# BeO (P4_2/mnm): setting the electron affinity by way of the thickness of a film with (001) faces

We want the thickness of a film with (001) faces at which BeO (P4_2/mnm) has an electron affinity of 1.330 eV, give or take 0.010 eV. To find it we run TPSS calculations with VASP 6.6.1. Before any of this, the structures had been relaxed with a different method, r2SCAN. Keep in mind, though, that runs are possible at 5.4, 8.1, 10.8 and 13.4 Å and nowhere in between.

We start at 10.8 Å, which gives 1.274 eV. That's below the target. Since one run can't tell us the direction, we add a run at 5.4 Å, which gives 1.470 eV.

With the target bracketed by 5.4 Å and 10.8 Å, 8.1 Å is the natural next setting. It gives 1.330 eV. So we have hit the target of 1.330 eV within the tolerance, and it took three runs in total.

The following table lists each of these runs, from the first one to the last.

| thickness (Å) | electron affinity (eV) |
|---|---|
| 10.8 | 1.274 |
| 5.4 | 1.470 |
| 8.1 | 1.330 |